## Screening films with (10-10) faces that contain germanium for a target work function

Which of 13 films with (10-10) faces that contain germanium has a work function of 4.1 eV within 0.1 eV? Candidates calculated in turn with PBE using GPAW 26.7.0.

Earlier calculations give the following mean nearest-neighbour distance for the candidates.

```
candidate,crystal structure,film,mean nearest-neighbour distance (Å)
GeSnF(10-10),–,"8 Å, H-capped, F at the surface",2.10
GeSn(10-10),NiAs type,17.8 Å,2.88
Zr3AlGe2(10-10),–,"10 Å, Al at the surface",2.74
Fe3Si2Ge(10-10),–,"7 Å, Ge at the surface",2.36
GeSnCl(10-10),–,"8 Å, H-capped, Cl at the surface",2.38
Zr3SiGe2(10-10),–,"10 Å, Si at the surface",2.71
Ba3Al3SiGe2(10-10),R32,8.7 Å,2.84
ZrGe(10-10),–,"10 Å, Ge at the surface",2.73
CoGe2(10-10),CdI2 type,5.3 Å,2.40
Ni2Ge3(10-10),P-3m1,3.5 Å,2.33
Pt2Ge(10-10),P-62m,17.8 Å,2.51
FeGe(10-10),P6/mmm,10.0 Å,2.44
CuAuGe2(10-10),P-3m1,13.7 Å,2.54
```

Among films with (10-10) faces that contain germanium, those with a larger mean nearest-neighbour distance have mostly had a smaller work function in earlier results, so the search uses mean nearest-neighbour distance as a guide. Zr3SiGe2(10-10) first. Result 4.4 eV. Above target. The next candidate, Ba3Al3SiGe2(10-10), has a larger mean nearest-neighbour distance of 2.84 Å and returns 3.3 eV. Linear estimate: mean nearest-neighbour distance about 2.75 Å. Closest remaining candidate Zr3AlGe2(10-10) (2.74 Å): 4.1 eV. This crystal fits. No further candidates checked.